Finding the biaxial strain in the (100) plane that gives LuNbSi2O8 (I-4m2) a chosen mean nearest-neighbour distance

For LuNbSi2O8 (I-4m2), we search for the biaxial strain in the (100) plane that brings the mean nearest-neighbour distance to 1.737 Å, allowing a deviation of 0.001 Å. All runs use MACE-MPA-0 in MACE. Only the following settings are available for runs: 0, +1.2, +2.4 and +3.6 %.

The run at 0 % comes first and gives 1.729 Å. The value so far is too low. Since stretching a crystal usually moves its atoms apart, the next setting should be +2.4 %. The run at +2.4 % gives 1.737 Å. The value falls within the tolerance, so no further runs are needed. In all, the search took two runs.